Which of the crystals of space group P-31m that contain oxygen has the lattice parameter c I want?

Among 14 crystals of space group P-31m that contain oxygen I want to find one with a lattice parameter c of 6.2420 Å, within 0.0800 Å. The lattice parameter c is computed with SevenNet-0 in SevenNet for one candidate after another. The table below lists the mean atomic mass of each candidate, which is already known.

```
candidate  mean atomic mass (u)
BaSb2O6                    53.0
PbAs2O6                    50.3
Sn6O                      104.0
NiAs2O6                    33.8
ZrGe2O6                    36.9
NiSb2O6                    44.2
Na5Pb2O6                   48.1
CaSb2O6                    42.2
Au5Pb2O6                  115.0
PbSb2O6                    60.7
SrBi2O6                    66.8
Ag5Pb2O6                   80.7
NiP2O6                     24.1
MnAs2O6                    33.4
```

Within crystals of space group P-31m that contain oxygen, earlier results point to a trend: the mean atomic mass and the lattice parameter c mostly increase together. I choose the next candidate with this in mind.

For NiAs2O6, the first candidate, I find 4.5420 Å.

That is too low, so I turn to a crystal with a higher mean atomic mass: Sn6O, at 104.0 u. It gives 5.4655 Å.

The value falls short, so I look for a higher mean atomic mass and pick Au5Pb2O6, at 115.0 u. Its result is 6.5138 Å.

After three runs, I have to stop the search here. From the results so far and the rule that guided it, the crystal I want should have a mean atomic mass between 104.0 u and 115.0 u, but none of the candidates I have not yet tried falls in that range. The closest I came was Au5Pb2O6, with 6.5138 Å.